### On the choice of share of Ga replaced by Al that gives Ga5InN6 (R3) a desired band gap

Calculations with PBEsol in VASP are used to determine the share of Ga replaced by Al at which Ga5InN6 (R3) attains a band gap of 2.6 eV, to within 0.1 eV. Runs are possible at no settings other than 0, 40, 60, 80 and 100 %, so the question can be answered only to within the spacing of this set.

The search opens with a run at 0 %, which gives 1.4 eV. The search began at an end of the available settings, where the result proved too low. With every remaining option on the opposite side, the natural next step was 60 %, and it produced 2.3 eV. Drawing a straight line through the last two points, one expects the target near 80 %. The run at 80 %, the nearest setting to this, yields 2.6 eV. This lies within the tolerance, and the search ends here.

Taken together, the runs form the sequence set out in the following table.

```
share replaced (%),band gap (eV)
0,1.4
60,2.3
80,2.6
```